The aim here is to find the pressure at which NbVC2 (P-6m2) has a lattice parameter a of 2.9213 Å, within 0.0030 Å. The calculations use PBE in Quantum ESPRESSO. We only have calculations at 0, 5, 10 and 15 GPa, so those are the settings to choose from.

At 15 GPa, the first result is 2.9054 Å.

So far the result is too low. We know that pressure usually shortens the lattice parameters, so the search moves to 10 GPa. That run gives 2.9229 Å.

That is within the tolerance, so the search stops here.